### Tuning the mean nearest-neighbour distance of BaZr2PbO6 (P4/mmm) by strain along [100] under uniaxial stress

At which strain along [100] under uniaxial stress does the mean nearest-neighbour distance of BaZr2PbO6 (P4/mmm) reach 2.2720 Å, within 0.0007 Å? PBE calculations in SIESTA 5.4.2 answer this. The answer is limited to the computed settings, which are -2, -1, 0, +1 and +2 %.

A first calculation at 0 % yields 2.2763 Å. The last result is too high. As stretching a crystal usually moves its atoms apart, the next candidate is -2 %, whose run gives 2.2627 Å. The last two results, joined by a straight line, point to about -0.6 %. At -1 %, the nearest setting, the result is 2.2719 Å. This value is close enough to 2.2720 Å, so no further runs are needed. Total: three runs.